Tuning the minimum direct gap of NaCl (rock salt) by pressure

NaCl (rock salt), minimum direct gap. Want 7.2 eV, within 0.1 eV. Will scan pressure. HSE06@PBE calculations in GPAW 26.7.0. Note on geometry. Relaxed earlier with PBEsol, a different method. The available settings are 0, 2, 4 and 6 GPa. Nothing in between can be run.

First run at 0 GPa: 6.5 eV. Too low at the first run, which sat at the edge of the settings. So we can only go one way. The next run uses 2 GPa. Result: 6.8 eV.

From a straight line through the last two results: about 4.7 GPa. Nearest setting, 4 GPa, gives 7.0 eV. By a straight line through the last two points, the target lies at about 6.0 GPa. The run at 6 GPa, the closest setting available, gives 7.2 eV. Target met. 6 GPa gives 7.2 eV. Total: four runs.